### Volume per atom of VWN2 (Amm2) as a function of strain along [001] under uniaxial stress

This section records a search for the strain along [001] under uniaxial stress at which the volume per atom of VWN2 (Amm2) equals 9.367 Å³ to within 0.010 Å³. All runs used PBEsol in GPAW 26.7.0. I can only run the calculation at the following settings: -1.5, 0, +1.5 and +3 %.

A first calculation at 0 % gives 9.283 Å³. So far the value is too low. Since stretching a crystal usually gives it more volume, I moved to +1.5 %, which gives 9.369 Å³. This is within the tolerance, so I ended the search here.